Share of Hf replaced by Zr and the lattice parameter b of Hf3N2 (R-3m)

Calculations with PBE in VASP are used to determine the share of Hf replaced by Zr at which Hf3N2 (R-3m) has a lattice parameter b of 3.224 Å, within 0.003 Å. Runs can be carried out at 0, 16.7, 66.7, 83.3 and 100 %, and at no other settings.

The search begins at 100 %, where the result is 3.272 Å. Because the opening run at the extreme end of the range already produced a value above the target, the search could move in one direction only. At 66.7 % the result was 3.257 Å. The direction of the last step was correct, but the target was not reached. Continuing to 16.7 % gives 3.226 Å. After three runs, the setting 16.7 % yields 3.226 Å, which meets the target of 3.224 Å.